## Protocol: selecting one of the crystals of space group P6_3/mmc by its net spin moment per atom

I want to find, among 10 crystals of space group P6_3/mmc, one with a net spin moment per atom of 0.8 μB, within 0.1 μB. I compute the candidates one after another with PBE+U in VASP 6.6.1. From earlier calculations I already have the volume per atom for every candidate:

| candidate | volume per atom (Å³) |
|---|---|
| Eu2RuRe3 | 19.29 |
| AlInCo4O7 | 11.92 |
| Ba3NiOs2O9 | 13.86 |
| Gd3Y2Zn2 | 27.81 |
| EuZnGe | 24.45 |
| InFeHg4O7 | 15.84 |
| Rb3Mn2NiF9 | 15.87 |
| Mn4AlGaO7 | 12.43 |
| EuPt4Sn4 | 22.64 |
| Zn4CrAlO7 | 11.38 |

I guide the choice by a trend seen in earlier results for crystals of space group P6_3/mmc: those with a larger volume per atom mostly have a larger net spin moment per atom.

I start with Rb3Mn2NiF9. Its net spin moment per atom comes out as 0.0 μB.

The value is below the target. I move to EuPt4Sn4, whose volume per atom is larger (22.64 Å³), and obtain 0.8 μB.

This crystal is the one I was looking for, so the search ends here.